# Locating the pressure at which ZnSn3O4 (P4mm) attains a target lattice parameter a

At which pressure does the lattice parameter a of ZnSn3O4 (P4mm) come to 3.784 Å, within 0.002 Å? This question is addressed by r2SCAN+rVV10 calculations performed with VASP. Runs are available exclusively at 0, 1.5, 3, 4.5 and 6 GPa, and no intermediate settings were examined.

The first calculation, at 0 GPa, gives 3.823 Å. The result to date is too high. It is established that pressure usually shortens the lattice parameters, so the search continues with 3 GPa, for which a value of 3.795 Å is obtained. From a linear estimate through the last two points, the target should lie at roughly 4.2 GPa. At 4.5 GPa, the closest available setting, we obtain 3.784 Å. The search is complete: 4.5 GPa gives 3.784 Å, meeting the target after three runs.